# Picking from crystals that contain arsenic a crystal with the right band gap

Among 14 crystals that contain arsenic, the aim was to find one whose band gap is 0.583 eV, give or take 0.090 eV. Each candidate was calculated in turn with HSE06, using VASP 6.6.1. For the geometries, I used structures that had been relaxed with PBEsol beforehand.

For guidance, the table below gives the known mean atomic mass of each candidate.

\begin{tabular}{lrr}
\hline
candidate & structure & mean atomic mass (u) \\
\hline
NaSr2AsCl2 & P-6m2 & 57 \\
LiCr4AsO8 & I-4m2 & 30 \\
Al3In4As7 & C2 & 76 \\
CaMgAsBr & Pmm2 & 55 \\
Al6As5P & P3m1 & 47 \\
ZnSn5BiAsP2 & Amm2 & 100 \\
Al3Ga3SbAs5 & P3m1 & 66 \\
TaNb3As2P2 & Pmm2 & 84 \\
Cd4As2S & P3m1 & 90 \\
AlGaIn4Sb2As4 & P3m1 & 92 \\
Al3GaAsN3 & Amm2 & 33 \\
GaBAs2 & R3m & 58 \\
Al3As2P & I-4m2 & 44 \\
AlGa2SbAs2 & Imm2 & 73 \\
\hline
\end{tabular}

Earlier results for crystals that contain arsenic show that those with a higher mean atomic mass mostly have a smaller band gap, and I used that to guide the choice.

1. I started with LiCr4AsO8, which came out at 2.561 eV.
2. That is too high, so the next candidate had a higher mean atomic mass: Al3In4As7, at 76 u. It gave 1.378 eV.
3. Being above the target, this pointed towards a higher mean atomic mass, so I took AlGaIn4Sb2As4 next, with a mean atomic mass of 92 u, and got 0.550 eV.

So this is the crystal in question, and the search ended after three runs.